### Target defect formation energy among titanium vacancies

Candidates are taken from 8 titanium vacancies and calculated one by one with VASP 6.6.1 at the PBEsol level, until one has a defect formation energy within 0.30 eV of 9.44 eV.

Values of the outward shift of the neighbours, known from earlier calculations, are:

```
candidate   crystal structure                                              defect  mean outward shift of neighbours (Å)
TiAl6W                   Cmmm                        Ti vacancy, cell of 31 atoms                                −0.016
Ti4C3N                  Pm-3m  Ti vacancy (next to 4 C and 2 N), cell of 31 atoms                                 0.066
ZrTiSi2                Pmc2_1                        Ti vacancy, cell of 31 atoms                                −0.033
Ti3NbO8                  Cmmm          Ti vacancy (site 2 of 2), cell of 23 atoms                                 0.137
TiNbSi4                  Amm2                        Ti vacancy, cell of 29 atoms                                −0.105
TiIrO4                   Cmmm                        Ti vacancy, cell of 23 atoms                                 0.153
TiCoAs           half-Heusler                        Ti vacancy, cell of 23 atoms                                −0.043
TiAl2Mo3C2               P3m1                        Ti vacancy, cell of 31 atoms                                −0.025
```

For titanium vacancies, earlier results indicate that the defect formation energy is mostly higher where the outward shift of the neighbours is larger. Candidates are selected accordingly.

The first candidate is the Ti vacancy in Ti4C3N. Its defect formation energy is 7.33 eV.

Too low. Next candidate with a larger outward shift of the neighbours: the Ti vacancy in Ti3NbO8 (0.137 Å), result 9.39 eV.

The result matches 9.44 eV, so this crystal is the one sought. The search ends after two runs.